### Tuning the density of TlBAsP (R3m) through the biaxial strain in the (11-20) plane

This search seeks the biaxial strain in the (11-20) plane for which the density of TlBAsP (R3m) equals 6.90 g/cm³ within 0.01 g/cm³. All runs are PET-OMAD-S calculations in UPET. Only the settings -3, -2, -1 and 0 % are available for calculation.

A first calculation at -1 % gives 6.83 g/cm³. The search has so far given a value that is too low. We used the fact that stretching a crystal usually lowers its density to choose the next setting. That setting is -3 %. The result is 6.97 g/cm³.

From a straight line through the last two results, the target lies at about -2.0 %. The next run is at -2 % and gives 6.89 g/cm³. The deviation from 6.90 g/cm³ is within the tolerance. In total, the search took three runs.